**Search over pressure for a target Poisson's ratio of CsCl (CsCl type)**

It is to be determined at which pressure the Poisson's ratio of CsCl (CsCl type) is 0.2649, with a tolerance of 0.0020. PBEsol calculations in VASP 6.6.1 are used for this. The choice of setting is confined to 0, 1.5, 3, 4.5 and 6 GPa, as runs cannot be performed anywhere else.

A first run was made at 0 GPa, giving 0.2548. Since the first run, at an extreme setting, gave a value that was too low, the settings on one side only are left. The next run is made with 1.5 GPa, giving 0.2655.

The result lies within the tolerance of the target, and no further runs are made. In total, two runs were required. From interpolation between the runs, exactly 0.2649 is estimated to occur at about 1.42 GPa.